We look for a crystal among 12 crystals that contain potassium with an effective electron mass of 0.47 mₑ. A deviation of up to 0.04 mₑ is accepted. Each candidate is calculated separately with VASP at the SCAN level. All calculations start from structures relaxed with r2SCAN. The minimum direct gap of every candidate is already known from earlier calculations. Here they are.

| candidate | minimum direct gap (eV) |
|---|---|
| KHf2BiO6 (Amm2) | 4.25 |
| K2SnCl6 (Fm-3m) | 2.90 |
| K2SnAs2 (Ibam) | 1.38 |
| KLaHf2O6 (Amm2) | 4.27 |
| K4MgAsP (R3m) | 0.88 |
| K3NaSe2O8 (P-3m1) | 4.51 |
| K2TeOF4 (Cmcm) | 5.38 |
| K2SeBr6 (Fm-3m) | 2.25 |
| KBe2BCl2O3 (R32) | 6.34 |
| KBe2BH2O3 (R32) | 5.56 |
| K4CdAsP (R3m) | 1.12 |
| KBe2BO3F2 (R32) | 6.91 |

For crystals that contain potassium, earlier results link minimum direct gap and effective electron mass. A larger minimum direct gap usually means a larger effective electron mass. The choice follows that link. We start with KHf2BiO6. The result is 1.13 mₑ. Since the value is too high, we look for a smaller minimum direct gap. K4MgAsP has 0.88 eV. It gives 0.24 mₑ. From a linear estimate, the target sits at a minimum direct gap of about 1.75 eV. K2SnAs2 (1.38 eV) is the closest candidate left. We get 0.18 mₑ. The result for K2SnAs2 moved away from the target, against the rule of thumb. So the minimum direct gap is not all that matters. Since the value is too low, we look for a larger minimum direct gap. K2SnCl6 has 2.90 eV. It gives 0.48 mₑ. This crystal meets the target of 0.47 mₑ within the tolerance. We stop here, after four runs.